The question considered here is which pressure gives CuBiI2Br2 (P2/m) a density of 6.88 g/cm³, to within 0.06 g/cm³. It is answered with PBE+D3(BJ) calculations carried out in GPAW. The set of settings at which calculations were possible is limited to 0, 1.5, 3, 4.5 and 6 GPa.

The first calculation, at 6 GPa, gives 7.08 g/cm³. The search has so far produced a value that is too high. As pressure raises the density, the next run is made at 3 GPa, which returns 6.64 g/cm³.

A linear estimate from the last two runs places the target near 4.6 GPa. The closest setting that can be used is 4.5 GPa, and there the value is 6.88 g/cm³. With this result inside the tolerance, the search is complete after three runs.